We look for the strain along [100] under uniaxial stress at which AlGa2In3P6 (Cm) has a mean nearest-neighbour distance of 2.411 Å, within 0.001 Å. The runs use PET-MAD-S 1.6+D3(BJ) in UPET 0.3.1. The search is limited to -1, 0, +1 and +2 %. Runs at other settings are not possible.

At 0 %, the first run gives 2.398 Å. So far the result is too low. We know that stretching a crystal usually moves its atoms apart. This points to +1 %, which gives 2.404 Å. The linear estimate is about +2.2 %. We use +2 %, the nearest setting, and obtain 2.411 Å. The result meets the tolerance. We stop here.